# Biaxial strain in the (001) plane as a control on the minimum direct gap of MgS (rock salt)

The task is to find the biaxial strain in the (001) plane at which the minimum direct gap of MgS (rock salt) reaches 3.63 eV, within 0.02 eV, using PBE calculations in FLEUR. The crystal structures had been relaxed with PBEsol before these calculations. Only the settings -1.5, -0.75, 0, +0.75 and +1.5 % were available for the runs.

Starting at 0 %, the calculation gives 3.83 eV. This is too high, and one run does not show which way to go, so a second run is made at −1.5 %. It gives 3.95 eV. The last step went the wrong way, so the next run is at +0.75 %, on the other side. It gives 3.73 eV. Linear estimation from the last two runs gives about +1.77 %. At +1.5 %, the closest setting available, the result is 3.63 eV. With this value inside the tolerance, the search stops after four runs.